Picking from crystals of three elements by density

Candidates are 10 crystals of three elements. Want density at 10.6 g/cm³, within 0.3 g/cm³. PBE in VASP 6.6.1, one at a time. Mean atomic mass is already known for every candidate. Listed below.

| candidate | mean atomic mass (u) |
|---|---|
| Pd3Bi2Br (P4/mmm) | 136 |
| LiZrN (P1) | 37 |
| Cs2NdSe (P4/nmm) | 122 |
| FePb2O4 (P6/mmm) | 76 |
| LiAl5B (P4/mmm) | 22 |
| LaHfO (P3m1) | 111 |
| Ta2GaN3 (P6/mmm) | 79 |
| GaRe2Sb3 (P6/mmm) | 135 |
| TeS2F2 (P6/mmm) | 46 |
| SnBiO2 (P1) | 90 |

Earlier results on crystals of three elements: mean atomic mass and density mostly rise together. A higher mean atomic mass usually means a higher density. This guides which candidate to try.

Run 1 is LaHfO. Its density comes out at 8.6 g/cm³. Too low a result points to a higher mean atomic mass, and GaRe2Sb3, at 135 u, is calculated next, yielding 10.8 g/cm³. The crystal we looked for is found. The search ends.